**Search over the biaxial strain in the (110) plane for a target in-plane stress of CaSn3 (Cu3Au type)**

The aim of this part was to find the biaxial strain in the (110) plane at which the in-plane stress of CaSn3 (Cu3Au type) reached 2.4 GPa, within 0.3 GPa. To answer this, calculations were run with PBEsol in CP2K 2026.2. Calculations could be done only for the settings -3, -1.5, +1.5 and +3 %, and no values between or beyond these were available.

I started at -3 %, which gave -2.5 GPa.

At this point the value was too low. From physics, more stretching needs more tensile stress. Following this, -1.5 % was run next and gave -1.5 GPa.

A straight line through the last two runs reached the target at about +4.3 %. The nearest available setting was +3 %, which gave 2.6 GPa.

The result was within the tolerance, and the search ended here after three runs.